The task is to find the strain along [100] under uniaxial stress at which GaAlAs2 (P-4m2) has a transverse strain of 0.37 %. A deviation of 0.09 % is allowed. Each run uses GFN1-xTB in tblite. Settings in between cannot be run. The allowed settings are -3, -1.5, +1.5 and +3 %.

We begin with -3 %. This gives 0.85 %. So far the result is too high. Since a crystal that is stretched in one direction usually shrinks across it, we move to -1.5 %. The result is 0.43 %. The result agrees with 0.37 % within the tolerance. The search ends after two runs.